Finding a target Young's modulus among crystals of space group P6_322

Which of 9 crystals of space group P6_322 has a Young's modulus of 211.9 GPa, within 5.0 GPa? I calculated the Young's modulus with PET-MAD-S 1.6 in UPET 0.3.1, one candidate at a time.

For each candidate, the formation energy is already known from earlier calculations. I collect these values in the following table.

<table>
<tr><th>candidate</th><th>formation energy (eV/atom)</th></tr>
<tr><td>Cu5Mo</td><td>0.285</td></tr>
<tr><td>NbCu5</td><td>0.148</td></tr>
<tr><td>Al5W</td><td>-0.175</td></tr>
<tr><td>TaAl5</td><td>-0.206</td></tr>
<tr><td>Al5Mo</td><td>-0.259</td></tr>
<tr><td>NbMo2N3</td><td>-0.742</td></tr>
<tr><td>TaCu5</td><td>0.159</td></tr>
<tr><td>NbAl5</td><td>-0.242</td></tr>
<tr><td>Ti3VWSi3</td><td>-0.732</td></tr>
</table>

I relied on a trend seen in earlier results for crystals of space group P6_322: where the formation energy is higher, the Young's modulus mostly falls.

1. A first run for Ti3VWSi3 gives 260.8 GPa.
2. That is too high, so I turned next to a crystal with a higher formation energy: Al5Mo, whose formation energy is -0.259 eV/atom. It gives 213.7 GPa.

I therefore take this crystal as the answer to the search, after two runs in total.